A chosen lattice parameter a for CdCoO3 (P4/mmm), reached by varying the pressure

The question is at what pressure the lattice parameter a of CdCoO3 (P4/mmm) equals 3.585 Å, give or take 0.001 Å. Each run is a PBEsol calculation in VASP. Calculations can be done at 0, 2, 4, 6 and 8 GPa and at no other setting.

At 0 GPa, the result is 3.604 Å. So far the result is too high. We know that pressure usually shortens the lattice parameters. That points to 4 GPa, which gives 3.595 Å.

A straight line through the last two runs reaches the target at about 8.4 GPa. The nearest available setting is 8 GPa, which gives 3.585 Å. This meets the target, and we stop.

For reference, the full set of runs in the order they were done:

| pressure (GPa) | a (Å) |
|---|---|
| 0 | 3.604 |
| 4 | 3.595 |
| 8 | 3.585 |